# Finding a target substitution energy among point defects in crystals that contain arsenic

We search 13 point defects in crystals that contain arsenic for a substitution energy of 0.387 eV, within 0.040 eV, running SevenNet-0+D3(BJ) in SevenNet on a single candidate at each step. From earlier calculations, the distance to the site's neighbours of every candidate is already known:

| candidate | crystal structure | defect | mean distance to neighbours (Å) |
|---|---|---|---|
| Al6Sb2As3P | Cm | Ge-doped, cell of 24 atoms | 2.450 |
| Al2Ga3As5 | R3m | Sn-doped, cell of 30 atoms | 2.632 |
| In3SbAs2 | I-4m2 | Sn-doped, cell of 30 atoms | 2.752 |
| Al2AsP | R3m | Ge-doped, +1.2% biaxial strain in the (0001) plane, cell of 28 atoms | 2.449 |
| Al5GaAs6 | P3m1 | Zn-doped, cell of 36 atoms | 2.467 |
| Ga6AsP5 | R3 | Si-doped, cell of 24 atoms | 2.285 |
| Ga2SbAs | P3m1 | Ge-doped, cell of 36 atoms | 2.452 |
| In6SbAs5 | P3m1 | S-doped, cell of 36 atoms | 2.628 |
| Al2B2AsPN2 | P-6m2 | Se-doped, cell of 32 atoms | 1.936 |
| GaAs | zinc blende | P-doped, cell of 32 atoms | 2.362 |
| Al3In2Sb2As3 | R3m | Sn-doped, cell of 30 atoms | 2.710 |
| Al4As3P | P-43m | Zn-doped, cell of 32 atoms | 2.443 |
| AlIn2AsP2 | P3m1 | Te-doped, cell of 24 atoms | 2.848 |

The search draws on earlier results for point defects in crystals that contain arsenic, which show that a larger distance to the site's neighbours mostly comes with a lower substitution energy.

A calculation on Sn-doped In3SbAs2 opens the search and returns 0.313 eV. To bring the result up toward the target, we choose a smaller distance to the site's neighbours: Sn-doped Al3In2Sb2As3 with 2.710 Å, giving 0.365 eV. This crystal matches the target of 0.387 eV, so no further candidate is needed.